## Tuning the energy above the undeformed crystal of TiO2 (anatase) by isotropic strain

This section determines the isotropic strain for which the energy above the undeformed crystal of TiO2 (anatase) is 20 meV/atom within 3 meV/atom. All runs use LDA in the unnamed plane-wave code. Runs are available at +0.6, +1.2, +1.8, +2.4 and +3 % and at no intermediate or further settings.

The run at +0.6 % is the first and gives 2 meV/atom.

The result so far is too low. Since the energy rises as the crystal is deformed further, the next run used +1.8 %, which gave 20 meV/atom. This meets the target within the tolerance. The search stops here, with two runs made in total.